### Search for the share of Si replaced by Sn that gives TiPdSi2 (P2_1/m) a target distance to the site's neighbours

The share of Si replaced by Sn is to be found at which TiPdSi2 (P2_1/m) has a distance to the site's neighbours of 2.9143 Å, within 0.0200 Å. Calculations are done with PBE in VASP. Runs can be performed at the following settings only: 0, 6.25, 12.5 and 25 %.

The search begins at 12.5 %, which gives 2.7958 Å.

The value is too low, and the direction to go is not yet clear. A second run at 25 % gives 2.9044 Å. The target of 2.9143 Å is met within the tolerance. The search is complete after two runs.